The aim is to find, among 10 crystals that contain cadmium, a crystal whose shear modulus comes to 23.6 GPa within 0.5 GPa. The shear modulus of one candidate at a time is calculated with Stillinger-Weber in LAMMPS 22 Jul 2025. The table below shows the volume per atom of every candidate, as known from earlier calculations.

```
candidate    structure  volume per atom (Å³)
ZnCdHg2S4         Amm2                  23.7
Zn5CdTe5Se        P3m1                  28.2
Cd12Te2SeS9       P31m                  26.4
Zn4CdSeS4           Cm                  21.5
Cd6TeSeS4           R3                  26.7
ZnCd3Se4            Pm                  26.4
Cd2HgTe2Se        Imm2                  31.8
Cd6TeSe3S2          Cm                  27.7
Cd3HgTe2S2          Cm                  29.1
ZnCd6Te6S           Cm                  31.7
```

Earlier results for crystals that contain cadmium show that those with a larger volume per atom mostly have a lower shear modulus, and this guided the choice of candidates. For Cd2HgTe2Se, the first crystal tried, the result is 19.9 GPa. The result is too low. A crystal with a smaller volume per atom is chosen next, namely Cd3HgTe2S2, with 29.1 Å³, and the calculation gives 23.7 GPa. This crystal is the one that was looked for, and the search stopped here.